Which of 10 crystals of space group R3m has a minimum optical phonon frequency of 118.5 cm⁻¹, within 10.0 cm⁻¹? The minimum optical phonon frequency is calculated for one candidate at a time, with rVV10 in the unnamed code.

The bulk modulus of each candidate, known from earlier calculations, is listed in the following table.

| candidate | bulk modulus (GPa) |
|---|---|
| GeSb2Se4 | 39 |
| InSbSe3 | 38 |
| MoTe2 | 40 |
| WSe2 | 51 |
| WO2 | 112 |
| InBiS3 | 39 |
| WS2 | 60 |
| WTe2 | 41 |
| GeSb2S4 | 40 |
| Al2TeSe | 28 |

Earlier results for crystals of space group R3m show that those with a higher bulk modulus mostly have a higher minimum optical phonon frequency. This was used to guide the choice of candidates.

1. The calculation for the first candidate, WO2, yields 464.5 cm⁻¹.
2. A crystal with a lower bulk modulus is required, as the last value is too high. WS2, whose bulk modulus is 60 GPa, yields 280.4 cm⁻¹.
3. The last value lies above the target. Moving to a lower bulk modulus, InSbSe3 (38 GPa) is calculated, and 43.1 cm⁻¹ is obtained.
4. A straight line through the last two results puts the target at a bulk modulus of about 45 GPa. Of the remaining candidates, WTe2 comes closest with 41 GPa, and it gives 116.2 cm⁻¹.

The target 118.5 cm⁻¹ is thereby met, so this crystal was taken as the one looked for.